The question here is which of 8 films that contain zinc reaches an electron affinity of 5.017 eV, give or take 0.030 eV. We calculated the electron affinity one candidate at a time, using PBE+D3 in VASP. For the crystal structures we relied on a previous relaxation done with PBEsol.

From earlier calculations we already know the band gap for every candidate. These values are shown here:

| candidate | crystal structure | film | band gap (eV) |
|---|---|---|---|
| Zn2NCl(010) | Pna2_1 | 10.9 Å | 2.18 |
| ZnGeN2(11-20) | R3m | 9.5 Å | 0.30 |
| MgZnHgTe3(11-20) | P3m1 | 6.7 Å | 1.54 |
| Zn2CdHgS4(010) | Cm | 9.9 Å | 1.66 |
| ZnS(10-10) | wurtzite | 6.6 Å | 2.45 |
| MgZnO2(11-20) | P3m1 | 9.8 Å | 2.11 |
| HgZnTe2(11-20) | R3m | 8.9 Å | 1.13 |
| ZnSnTeC(11-20) | R3m | 7.6 Å | 0.47 |

Earlier results for films that contain zinc show that those with a larger band gap mostly have a smaller electron affinity. We used this to guide which candidate to try.

The first candidate is Zn2NCl(010), and its electron affinity comes out as 4.047 eV.

That falls short of the target. Moving to a smaller band gap, we tried ZnSnTeC(11-20) at 0.47 eV, which gives 4.313 eV.

The result is too low. ZnGeN2(11-20), with a band gap of 0.30 eV, is a candidate with a smaller band gap, and it gives 5.012 eV.

So this is the crystal we were looking for.